# Screening crystals with the zinc-blende structure for a given minimum direct gap

The goal is a crystal with a minimum direct gap of 6.24 eV. A deviation of up to 0.20 eV is accepted. There are 13 crystals with the zinc-blende structure to choose from. We calculate them one by one with r2SCAN+D4 in VASP.

The table below gives the known mean atomic mass of each candidate.

| candidate | mean atomic mass (u) |
|---|---|
| AlP | 28.98 |
| BAs | 42.87 |
| BeSe | 43.99 |
| InP | 72.90 |
| CdSe | 95.69 |
| KBr | 59.50 |
| ZnSe | 72.18 |
| MgTe | 75.95 |
| BP | 20.89 |
| BeTe | 68.31 |
| BeS | 20.54 |
| MgSe | 51.64 |
| LiCl | 21.20 |

In earlier results for crystals with the zinc-blende structure, the mean atomic mass and the minimum direct gap mostly move in opposite directions. A higher mean atomic mass thus points to a smaller minimum direct gap. This guides the choice. For MgSe, the first candidate, the minimum direct gap is 3.38 eV. Since the result is too low, BeS comes next. Its mean atomic mass of 20.54 u is lower. The calculation gives 6.24 eV. This crystal meets the target of 6.24 eV. No more candidates need testing.